On locating a prescribed density among crystals of space group Im-3m

One of 12 crystals of space group Im-3m with a density of 12.37 g/cm³, within a tolerance of 0.30 g/cm³, is sought. The candidates are calculated in turn with LDA, using VASP. For all candidates the mean atomic mass is known in advance. The values are given in the following table.

| candidate | mean atomic mass (u) |
|---|---|
| Ba4Zr3TaO12 | 60 |
| Ba4ZrPb3O12 | 73 |
| Al7Ni3 | 36 |
| V3Sb7 | 101 |
| Pt3Si7 | 78 |
| Ga7Pt3 | 107 |
| In3Pd12Pb | 114 |
| MnAl4 | 33 |
| Rb4CaCd3Cl12 | 57 |
| Fe7Ru | 61 |
| RuMo7 | 97 |
| Fe7Pt | 73 |

Among crystals of space group Im-3m, earlier results indicate that the density is mostly higher where the mean atomic mass is higher. The candidates are selected with this in mind. The calculation is first performed for Ga7Pt3, yielding a density of 10.83 g/cm³. The value is too low. The next candidate is therefore In3Pd12Pb, whose mean atomic mass is higher, at 114 u, and for which 12.27 g/cm³ is obtained. This crystal meets the target of 12.37 g/cm³ within the tolerance and is thus the one that was sought. The search required two runs.